Finding a crystal with the wanted density among crystals that contain vanadium

This search covers 8 crystals that contain vanadium. The goal is a density of 4.766 g/cm³ within 0.200 g/cm³, and we calculate candidates one at a time using PBE in SIESTA.

The following table gives the known mean atomic mass of each candidate.

| candidate | structure | mean atomic mass (u) |
|---|---|---|
| TaVRe | Imma | 139.4 |
| MgVPCl | P4/mmm | 35.4 |
| HfVO4 | Cmmm | 48.9 |
| TaNb2V3N6 | P-6 | 50.3 |
| Ti3VSi2Ge2 | Pm | 49.5 |
| HfVO4 | P2_1/m | 48.9 |
| ZrVC2 | R-3m | 41.5 |
| VCo2Sn | Heusler | 71.9 |

Among crystals that contain vanadium, a higher mean atomic mass has mostly gone with a higher density in earlier results. We use that to guide the choice.

We start with TaNb2V3N6, which gives a density of 7.841 g/cm³. The result is too high, so the next mean atomic mass should be lower. MgVPCl has 35.4 u. It gives 3.246 g/cm³. Drawing a straight line through the last two points, the target should sit at a mean atomic mass near 40.3 u. The closest remaining candidate is ZrVC2 at 41.5 u, which gives 6.279 g/cm³. No candidate left to try has a mean atomic mass between 35.4 u and 41.5 u, which is where the results so far and the search rule place the wanted crystal. The search therefore ends without finding it. For reference, the closest value was 6.279 g/cm³, for ZrVC2.